# Matching a formation energy specification within crystals that contain nickel

Using the unnamed code with PBE, 13 crystals that contain nickel are screened one at a time for a formation energy of -0.2831 eV/atom, within 0.0300 eV/atom. The mean atomic mass of every candidate is already known and is listed below.

```
candidate	structure	mean atomic mass (u)
VNiCu	Imm2	58
NiRu3Si8	Pm-3m	49
NiSi	CsCl type	43
Ni2Pd2Pt3	R3m	131
NiRu3	P-6m2	90
Fe4CoNi	Amm2	57
Cd3Ni2Ag2Sn3	Pm	103
TiNi2PtSi4	Pm	59
In8Ni3Ag	P422	100
Ti3Ni3SiGe2	P-62m	55
NiCu3Sb3As5	Pm	82
CoNiPd2O4	C2/m	49
Co2NiPdP2	P-62m	57
```

Guided by earlier results for crystals that contain nickel, where a higher mean atomic mass mostly came with a higher formation energy, the search picks candidates accordingly. First up is NiRu3, at 0.0603 eV/atom. That is too high, so a crystal with a lower mean atomic mass is next: Fe4CoNi, with a mean atomic mass of 57 u. It gives -0.0027 eV/atom. The value is above target. A lower mean atomic mass should help, so NiSi (mean atomic mass 43 u) was run next and gives -0.2771 eV/atom. Target of -0.2831 eV/atom met. This crystal is the one the search was after.